The goal is a mean nearest-neighbour distance of 2.52 Å, within 0.05 Å, and the candidates are 12 crystals that contain sodium. Calculations with LDA in CP2K 2026.2 are done for one candidate at a time.

The following table gives the mean atomic mass of every candidate. These values are known beforehand.

\begin{tabular}{lrr}
\hline
candidate & structure & mean atomic mass (u) \\
\hline
NaAg2SbTe4 & I-42m & 109 \\
K5Na3S4 & P-43m & 33 \\
NaIn3Ag2S6 & C2/m & 65 \\
Na3SbS4 & I-43m & 40 \\
Na3I2Br & P4/mmm & 67 \\
Na2Te & antifluorite & 58 \\
NaInTe2 & I4/mcm & 98 \\
NaLa2FeO6 & R-3 & 45 \\
Na3SeO4F & I4/mcm & 26 \\
KNa5Sb2 & P3m1 & 50 \\
NaCoO2 & R-3m & 28 \\
NaCrO2 & R-3m & 27 \\
\hline
\end{tabular}

In earlier results for crystals that contain sodium, the mean atomic mass and the mean nearest-neighbour distance mostly rise together, so that a higher mean atomic mass tends to mean a larger mean nearest-neighbour distance. The candidates are picked with this in mind. A first calculation for NaInTe2 gives a mean nearest-neighbour distance of 2.97 Å. This is too high, so the next candidate has a lower mean atomic mass: NaIn3Ag2S6, whose mean atomic mass is 65 u. It gives 2.61 Å. A linear estimate puts the target at a mean atomic mass of about 57 u. Of the remaining crystals, Na2Te comes closest with 58 u, and its calculation gives 3.10 Å. Against expectation, Na2Te lies further from the target. The mean atomic mass alone does not decide the outcome, so the search goes on. Since the value is too high, the next choice is Na3SeO4F, with a lower mean atomic mass of 26 u. The result is 1.98 Å. A straight line through the last two results puts the target at a mean atomic mass of about 41 u. Of the candidates left, Na3SbS4 comes nearest, at 40 u, and it gives 2.55 Å. With this result, the search for a crystal near 2.52 Å is complete.